A minimum direct gap of 4.8 eV, within 0.2 eV, is the target for a search among 12 crystals of space group Cm. The calculations use HSE06 in VASP, one candidate after another. The geometries used here had been relaxed with PBEsol.

The table lists the known mean atomic mass of every candidate.

```
candidate   mean atomic mass (u)
Ga6SbAs3P2                 68.90
Sc3InO6                    34.57
Ge2TeS                     76.23
Y2VInO7                    41.42
ZrTiPb2O6                  64.95
AlIn3As4                   83.89
CdHg2Te3                  149.40
HfSiC2                     57.65
CdHg2Se3                  125.08
CdHg2S3                   101.63
Pb4Te2SeS                 149.38
ZnCd3Se2S2                 78.08
```

For crystals of space group Cm, earlier results link a higher mean atomic mass to a smaller minimum direct gap in most cases. The choice of the next candidate follows this trend.

The first candidate is AlIn3As4, with a minimum direct gap of 1.0 eV.

The result is too low. A crystal with a lower mean atomic mass follows, Sc3InO6 at 34.57 u, and gives 5.4 eV.

A linear estimate from the last two results points to a mean atomic mass of about 41.30 u. The closest remaining candidate is Y2VInO7, at 41.42 u, which gives 4.8 eV.

Its result meets the target of 4.8 eV within the tolerance, and the search among the crystals ends.